Looking through crystals that contain gallium to match a required minimum direct gap

This search looked for a crystal among 10 crystals that contain gallium with a minimum direct gap of 3.4 eV, within 0.1 eV. The minimum direct gap was computed one candidate at a time, with rSCAN in GPAW. Before these calculations, all structures had been relaxed with PBEsol. Before the search began, the mean atomic mass of each candidate was known. It is given below.

```
candidate          mean atomic mass (u)
GaInCdO4 (R3m)                    51.56
ScGaIn2O6 (R3)                    44.03
GaAlP2 (P3m1)                     39.66
Ga4As2PN (I-4)                    59.21
GaInS2 (Pmn2_1)                   62.17
GaInSbAs (P3m1)                   95.31
Ga2S3 (R-3c)                      47.13
Ga2AsP (C2/m)                     61.34
GaInN2 (P3m1)                     53.14
ScAlGa2N4 (P-42m)                 33.43
```

Since earlier results for crystals that contain gallium mostly paired a higher mean atomic mass with a smaller minimum direct gap, this was used to decide which candidate to try. The search began with Ga2S3. Its minimum direct gap came out as 1.3 eV. To bring the value up, a candidate with a lower mean atomic mass was needed. The choice was ScAlGa2N4, at 33.43 u, and its result was 3.5 eV. Since this was close enough to 3.4 eV, this crystal was the one looked for and the search ended after two runs.